**SrSi2 (P4_132): work function against thickness of a film with (001) faces**

Runs with r2SCAN in the unnamed code are used to find the thickness of a film with (001) faces at which SrSi2 (P4_132) reaches a work function of 3.40 eV. A deviation of up to 0.01 eV is accepted. The runs are limited to 4.9, 6.6, 8.2 and 9.8 Å.

At 4.9 Å, the first run yields 3.31 eV. The first run at an extreme setting gave a value that was too low. This leaves settings on one side only. We therefore try 8.2 Å. The result is 3.58 eV. The results at 4.9 Å and 8.2 Å bracket the target. So we try 6.6 Å, which lies between them. The result is 3.40 eV. The tolerance is met, so the search ends. It took three runs in total.